**Band gap of SiO2 (rutile) as a function of biaxial strain in the plane normal to [001]**

Using the unnamed code with r2SCAN, we search for the biaxial strain in the plane normal to [001] that brings the band gap of SiO2 (rutile) to 6.75 eV within 0.06 eV. Calculations are available only at -2.45, -1.25, 0, +1.06, +1.25, +1.56 and +4.78 %.

The run at 0 % returns 6.51 eV.

A second point is needed, as the value is too low and its trend unknown. At −2.45 %, it is 6.97 eV.

Linear estimation puts the target at about −1.28 %. The nearest setting available is −1.25 %, giving 6.74 eV.

This satisfies the tolerance, and the search is complete after three runs.